Selection among crystals of two elements by c-axis product of resistivity and mean free path

The aim is to find, among 11 crystals of two elements, a crystal whose c-axis product of resistivity and mean free path equals 10.99 ×10⁻¹⁶ Ω m² to within 0.70 ×10⁻¹⁶ Ω m². Candidates are evaluated successively by r2SCAN calculations with the unnamed plane-wave code.

For each candidate, the volume per atom has been determined in earlier calculations. These values are collected below.

| candidate | structure | volume per atom (Å³) |
|---|---|---|
| HfS | NiAs type | 16.95 |
| Zr2N | CdI2 type | 16.42 |
| WP | NiAs type | 14.44 |
| Ru2Mo | I4/mmm | 14.27 |
| Ta2Mo3 | R-3m | 16.48 |
| NbMo5 | P4/mmm | 15.99 |
| NbRe2 | CdI2 type | 15.68 |
| LaGa2 | P6/mmm | 23.92 |
| CsS2 | I4/mmm | 35.51 |
| AlCu | P4/mmm | 12.98 |
| Zr3Sn | I4/mmm | 22.58 |

The choice of the next candidate is informed by earlier results for crystals of two elements, in which the c-axis product of resistivity and mean free path tends to be larger where the volume per atom is larger.

For the first candidate, LaGa2, the calculation yields 24.64 ×10⁻¹⁶ Ω m². The result being too high, the search proceeds to Ru2Mo, whose volume per atom of 14.27 Å³ is smaller. It returns 5.26 ×10⁻¹⁶ Ω m². A straight line through the last two results places the target at a volume per atom of about 17.12 Å³. Among the remaining candidates, HfS (16.95 Å³) comes closest and gives 23.33 ×10⁻¹⁶ Ω m². Drawing a straight line through the last two points, the target corresponds to a volume per atom near 15.12 Å³. Of those left, NbRe2 is closest at 15.68 Å³, and its result is 5.85 ×10⁻¹⁶ Ω m². This result is too low, so a crystal with a larger volume per atom is chosen next: Ta2Mo3, with a volume per atom of 16.48 Å³. It gives 11.27 ×10⁻¹⁶ Ω m². Accordingly, this is the crystal in question, and the search ends here.